# Finding the share of Ti replaced by Sn that gives TiO2 (P6_222) the wanted mean nearest-neighbour distance

Using PBE in VASP, we look for the share of Ti replaced by Sn at which TiO2 (P6_222) reaches a mean nearest-neighbour distance of 1.8765 Å, allowing 0.0060 Å either way. Only a fixed set of settings is available for runs, namely 0, 33.3, 66.7 and 100 %.

Starting at 100 %, we get 1.9509 Å. The first run already used the setting at one end of the range, and the result came out too high. That leaves only the settings on one side, so the next run uses 33.3 %, which gives 1.8316 Å. A linear estimate based on the last two runs lands at about 58 %. The run at the nearest setting, 66.7 %, gives 1.8759 Å. With that, the result is inside the tolerance and no further runs are needed.